Our task is to find, among 11 crystals that contain iron, a crystal whose net spin moment per atom is 1.66 μB, within 0.06 μB. We use SCAN in VASP and calculate one candidate after another. The crystal structures themselves come from an earlier relaxation with PBEsol, a separate method. Each candidate's density of states near the Fermi level is known from earlier calculations, as shown in this table:

| candidate | DOS within 0.2 eV of the Fermi level (states/eV per atom) |
|---|---|
| FeNi (CsCl type) | 1.18 |
| Fe2PtRhB4 (Pm) | 0.36 |
| FeCo2Ni (P2/m) | 0.70 |
| Fe2CoNi2Pt3 (Pmm2) | 0.41 |
| Fe7Pt (Cmmm) | 0.71 |
| Fe2Co3Pt (Cmmm) | 0.64 |
| MnCdFePb (P4mm) | 0.48 |
| Fe2PdPt (Pmmm) | 0.60 |
| FeNiB (Fmmm) | 0.55 |
| Fe2CuPtB4 (Pm) | 0.38 |
| MnFe2Ni2Pt3 (Pmm2) | 0.50 |

Here is a helpful pattern from earlier results: among crystals that contain iron, the density of states near the Fermi level and the net spin moment per atom mostly rise together. So we let the density of states near the Fermi level guide our choice. We begin with Fe2CoNi2Pt3, and the result is 1.40 μB. To bring the value up, we go to a crystal with a higher density of states near the Fermi level: MnFe2Ni2Pt3, at 0.50 states/eV per atom. This gives 1.66 μB. That is the crystal we wanted. The search ends here.